### Selecting a crystal from sheets that contain sulfur by its ionisation energy

To find which of 9 sheets that contain sulfur reaches an ionisation energy of 5.842 eV within 0.030 eV, the candidates are calculated in turn with PBEsol in CP2K. Before these calculations, the structures had been relaxed with a different method, PBE+D3(BJ).

The following table gives the band gap of the candidates, as obtained in earlier calculations.

```
candidate          form  band gap (eV)
ZrHfS4         2 layers           0.98
PtS2       single layer           1.81
PtSnS4     single layer           1.25
Hf2TiS6    single layer           0.55
MoS2           2 layers           1.17
HfSnS4     single layer           0.24
W2MoS6     single layer           1.88
WMo2S6     single layer           1.84
HfS2           3 layers           1.07
```

Earlier results for sheets that contain sulfur show that those with a larger band gap mostly have a lower ionisation energy. The next candidate is chosen with this in mind. The first crystal to be calculated is HfS2, and the result is 6.443 eV. To bring the value down, the next candidate should have a larger band gap. The choice is W2MoS6, at 1.88 eV, which gives 5.721 eV. From the last two points, a straight line predicts a band gap of roughly 1.74 eV. The nearest remaining crystal is PtS2, with 1.81 eV. It yields 6.179 eV. The result is above the target. The search therefore moves to a crystal with a larger band gap, WMo2S6 (1.84 eV), which gives 5.948 eV. With the results at hand and the rule that steered the search, a suitable crystal would have a band gap somewhere between 1.84 eV and 1.88 eV. Among the candidates not yet tried, none lies in that range, and the search is closed after four runs. For reference, the closest value found was 5.948 eV, obtained for WMo2S6.